Using r2SCAN in GPAW 26.7.0, I looked for the strain along [001] under uniaxial stress at which the Fermi velocity of Sn (I4_1/amd) equals 13.255 ×10⁵ m/s to within 0.030 ×10⁵ m/s. The settings available to me were limited to -1.2, 0, +1.2 and +2.4 %.

At +1.2 %, the result is 13.060 ×10⁵ m/s.

Since the value is too low and one run cannot show the direction, I added a run at +2.4 %. It gives 12.857 ×10⁵ m/s.

By a straight line through the last two points, the target should lie around 0.0 %. At 0 %, the nearest setting, the result is 13.248 ×10⁵ m/s.

Since this is within the tolerance, there was no need for another run.